### Search over share of In replaced by Zn for a target lattice parameter b of In5As4P (Cm)

For In5As4P (Cm), the share of In replaced by Zn is sought at which the lattice parameter b equals 4.2400 Å to within 0.0060 Å. The runs were made in VASP with PBEsol. For this question, results can be obtained at 0, 6.67, 10 and 20 % only.

A first run was made at 6.67 %, giving 4.2538 Å.
As the value is too high and the direction could not yet be judged, a second run was carried out at 20 %. A value of 4.1704 Å was obtained.
Drawing a straight line through the last two results gives about 8.9 % for the target. At 10 %, the nearest setting available, 4.2255 Å was found.
With 6.67 %, the closest result of 4.2538 Å is obtained, but it is not within the tolerance. The target of 4.2400 Å is enclosed by the results for the neighbouring settings 6.67 % and 10 %. If a straight line is drawn between these two results, the target is reached at about 8.3 %.